Finding the pressure at which W6Mo (C2/m) reaches a target mean nearest-neighbour distance

This section seeks the pressure that brings the mean nearest-neighbour distance of W6Mo (C2/m) to 2.699 Å, within 0.003 Å. The calculations are done with PBEsol in Quantum ESPRESSO 7.5. Only the settings 0, 3, 6 and 12 GPa were available for the runs.

Starting at 0 GPa, the calculation gives 2.725 Å. It is known that pressure usually brings the atoms closer together. With the present value too high, the next run therefore uses 3 GPa, which yields 2.717 Å.

A straight line through the last two runs reaches the target at about 9.8 GPa. The nearest available setting is 12 GPa, and it gives 2.693 Å. The target lies between the results at 3 GPa and 12 GPa, so the next run is at 6 GPa, between the two. It gives 2.708 Å. No setting reaches the target. The neighbouring settings 6 GPa and 12 GPa give results on either side of 2.699 Å, but neither lies within the tolerance. The closer of the two is 12 GPa, with 2.693 Å. A straight line between the two results reaches the target at about 9.6 GPa.